Volume per atom across crystals that contain chlorine: looking for a match

Question for this entry: which of the 14 crystals that contain chlorine reaches a volume per atom of 26.803 Å³ (within 0.400 Å³)? Each candidate gets its own rev-vdW-DF2 calculation in VASP. I list the known mean atomic mass of every candidate here:

| candidate | structure | mean atomic mass (u) |
|---|---|---|
| BaMnAsCl | Cm | 75.7 |
| SnCl2 | Pnma | 63.2 |
| GaTlBr2Cl2 | C2/m | 84.1 |
| FeCl2 | R-3m | 42.2 |
| FeCl2 | P-3m1 | 42.2 |
| Be4IBr6Cl | Pm | 56.5 |
| HfCl3 | R-3 | 71.2 |
| ZnPbBiCl | P-6m2 | 129.3 |
| Cr2I3Cl3 | Amm2 | 73.9 |
| Cr2SeCl2O | Pmm2 | 45.0 |
| Cr2SCl2O | Pmm2 | 37.2 |
| LaAgNCl | R3m | 74.1 |
| CdPtCl6 | R-3m | 65.0 |
| Zn3Bi2S2Cl8 | C2/m | 64.1 |

Among crystals that contain chlorine, a higher mean atomic mass has mostly gone with a larger volume per atom in earlier results, so I let that guide the choice.

Starting with Cr2SeCl2O, I get a volume per atom of 18.570 Å³. To bring the value up I chose GaTlBr2Cl2, whose mean atomic mass of 84.1 u is higher. Its result is 27.084 Å³. Good enough: this crystal meets the target, and it took two runs.